The task was to find the biaxial strain in the (10-10) plane at which the minimum optical phonon frequency of SiC (wurtzite) reached 317.8 cm⁻¹, within 0.7 cm⁻¹. This was determined with EDIP calculations in LAMMPS 22 Jul 2025. No runs could be made outside the settings -2.25, -1.5, -0.75 and 0 %.

The starting point was 0 %. The result was 304.3 cm⁻¹. The initial setting was at one end of the range, and the result was too low. All remaining candidates lay on one side of it. The next run used −0.75 % and gave 308.8 cm⁻¹. A linear estimate from the last two results put the target at about −2.25 %. The run was made at −2.25 %, the closest setting, and gave 318.0 cm⁻¹. The tolerance was met, and the search ended here.